Setting the mean nearest-neighbour distance of TiSeS (single layer) by strain along the line at right angles to a shortest lattice vector under uniaxial stress

For TiSeS (single layer), we look for the strain along the line at right angles to a shortest lattice vector under uniaxial stress that brings the mean nearest-neighbour distance to 2.455 Å, to within 0.001 Å, using MACE-MPA-0 calculations in MACE. Runs can be done only at -2.4, -1.2, 0, +1.2 and +2.4 %, and at no other settings.

We start at 0 %, which gives 2.468 Å. The value so far is too high. Since stretching a crystal usually moves its atoms apart, the next run uses −2.4 %, which gives 2.454 Å.

That is within tolerance of the target, so the search stops here after two runs. Interpolated between the runs, the precise target of 2.455 Å corresponds to about −2.23 %.